The aim is to identify, among 15 crystals that contain aluminium, a crystal with a minimum direct gap of 1.258 eV within 0.080 eV, calculating the minimum direct gap of one candidate after another with PBE in GPAW. Before these calculations, each structure was relaxed with PBEsol.

The candidates are listed below together with their known mean atomic mass.

| candidate | structure | mean atomic mass (u) |
|---|---|---|
| Al4Ga4SbAs7 | Pm | 65 |
| AlIn2AsP2 | Imm2 | 66 |
| CdAl2O4 | R3m | 33 |
| AlGa2In3P6 | C2 | 58 |
| AlGa3O6 | Pm | 33 |
| AlBiS3 | R3c | 66 |
| AlInS3 | P6_3/mmc | 48 |
| YAlGa2O6 | R3 | 35 |
| AlGaIn2N4 | Pm | 48 |
| ScAl3Cd2O8 | R-3m | 34 |
| BaHfAl2O6 | P2_1/m | 47 |
| ScAl2N3 | P-3m1 | 23 |
| Al3Ga2InP6 | Cm | 43 |
| AlInP2 | P-4m2 | 51 |
| YAl4InN6 | P3m1 | 33 |

Earlier results for crystals that contain aluminium point to a tendency for the minimum direct gap to be smaller when the mean atomic mass is higher, and the search makes use of this. The first candidate is ScAl3Cd2O8, with a calculated minimum direct gap of 2.552 eV. To bring the result down, a crystal with a higher mean atomic mass is needed, and AlInP2, with a mean atomic mass of 51 u, gives 1.763 eV. Following a straight line through the last two results, the target should lie at a mean atomic mass of about 62 u. The nearest candidate still available is Al4Ga4SbAs7, with 65 u, and it gives 0.463 eV. A linear estimate through the previous two points places the target at a mean atomic mass near 56 u. Of the untried candidates, AlGa2In3P6 with 58 u lies closest and comes out at 1.300 eV. The search ends with AlGa2In3P6, whose result of 1.300 eV is within the tolerance. It took four runs.